For LiYO2 (P2_1/c), the aim is a mean nearest-neighbour distance of 1.9771 Å, within 0.0009 Å. The thickness of a film with (010) faces is varied, and each setting is calculated with SevenNet-0 in SevenNet 0.13.0. The accessible settings are limited to 6.1, 9.1, 12.2 and 15.2 Å.

Starting at 12.2 Å, the calculation returns 1.9898 Å. The result lies above the target. A single run gives no direction, so the next run is at 9.1 Å. This yields 1.9808 Å.

Since the last step fell short, the setting is pushed further to 6.1 Å. The result is 1.9768 Å. The target of 1.9771 Å is thus met within the tolerance. The search ends after three runs.

The table below lists all runs described above. They appear in the order in which they were made.

```
thickness (Å),mean nearest-neighbour distance (Å)
12.2,1.9898
9.1,1.9808
6.1,1.9768
```